Using PBEsol in GPAW 26.7.0, we look for the pressure that gives Co2NiRuSi8 (Cm) a density of 5.46 g/cm³, within 0.02 g/cm³. Only a discrete set of settings can be examined here, namely 0, 4, 8 and 12 GPa.

At 0 GPa, the starting point, the result is 5.25 g/cm³. It helps here to recall that pressure raises the density. The value obtained so far is too low, so the next run uses 8 GPa, on the side this indicates, and yields 5.46 g/cm³. This lies within the tolerance of the target, so the search ends after two runs.